At which isotropic strain does the volume per atom of BiVO4 (I4_1/a) reach 14.77 Å³, to within 0.03 Å³? Calculations with r2SCAN in the unnamed code can answer that. The calculations can only be run at a fixed set of settings: 0, +1.48, +5.16 and +5.34 %.

The first run, at 0 %, gives 12.70 Å³. The result so far is too low, and physics points the way: a stretched lattice has more volume per atom. Moving accordingly to +1.48 % gives 13.27 Å³. Going by a straight line through the last two runs, the target should be near +5.37 %. The nearest setting, +5.34 %, produces 14.85 Å³. A straight line through the last two runs reaches the target at about +5.14 %. The nearest available setting is +5.16 %, which gives 14.77 Å³. This lands close enough to the target of 14.77 Å³, and the search stops there.

Laid out in order, the runs described above look like this.

```json
[
  {"strain (%)": 0, "volume per atom (Å³)": 12.70},
  {"strain (%)": 1.48, "volume per atom (Å³)": 13.27},
  {"strain (%)": 5.34, "volume per atom (Å³)": 14.85},
  {"strain (%)": 5.16, "volume per atom (Å³)": 14.77}
]
```